One at a time, candidates from 10 crystals of space group P-4m2 are calculated with PET-MAD-S 1.6 in UPET 0.3.1, until one shows a mean nearest-neighbour distance of 2.38 Å within 0.03 Å. The candidates and their known mean atomic mass are as follows:

| candidate | mean atomic mass (u) |
|---|---|
| Si3Ge | 39.22 |
| Zr3HfO8 | 48.35 |
| Y2CuAuSb4 | 115.67 |
| RbK3Bi8 | 156.22 |
| Ca3Hf3Sn2C2 | 91.71 |
| HfSnS4 | 70.91 |
| AlGa2As3 | 65.20 |
| BSbN2 | 40.15 |
| In2Au2PdSb | 141.96 |
| Mg2PbP2 | 63.55 |

In earlier results for crystals of space group P-4m2, mean atomic mass and mean nearest-neighbour distance have mostly risen together, a higher mean atomic mass going with a larger mean nearest-neighbour distance. This helps decide which candidate to try.

The calculation for AlGa2As3, the first candidate, gives 2.46 Å. Too high, so Mg2PbP2 is tried next, with a lower mean atomic mass of 63.55 u. Its result is 2.71 Å. This step, to Mg2PbP2, went against the rule of thumb and away from the target. The mean atomic mass is therefore not everything, and the search continues. Since the value is too high, the search turns to a lower mean atomic mass, choosing Si3Ge (39.22 u). It gives 2.37 Å. This crystal is the one that was looked for, so the search ends after three runs.